### The share of Ti replaced by Zr at which TiNiGe (half-Heusler) attains a prescribed mean nearest-neighbour distance

Calculations with PBE0, carried out in the unnamed plane-wave code, are used to find the share of Ti replaced by Zr at which TiNiGe (half-Heusler) has a mean nearest-neighbour distance of 2.527 Å, to within 0.005 Å. At settings other than 0, 25, 50, 75 and 100 %, no runs could be done.

The first run, at 25 %, gives 2.437 Å. As the value is too low and its dependence on the setting is not yet known, a second calculation is performed at 0 %. It yields 2.425 Å. Since the result departed from the target, the direction is reversed and the next run is at 50 %. It yields 2.468 Å.

The change was in the right direction but insufficient, so the setting is moved further to 100 %. This gives 2.529 Å. The result therefore agrees with the target of 2.527 Å within the tolerance, and no further run is needed. Interpolation between the runs places a value of exactly 2.527 Å at about 98.4 %.